The aim here is to find the uniaxial strain along z at which the volume per atom of ZnO (wurtzite) equals 12.19 Å³ to within 0.02 Å³. The calculations use PBE as implemented in the unnamed plane-wave code. Calculations are available only at -3, -2.4, -1.8, -1.2, -0.6 and 0 %.

A first calculation at -2.4 % yields 12.03 Å³. So far the value is too low. It is known that stretching a crystal usually gives it more volume. The next run accordingly used -1.2 % and obtained 12.18 Å³. This satisfies the tolerance around the target 12.19 Å³, and the search concludes after two runs.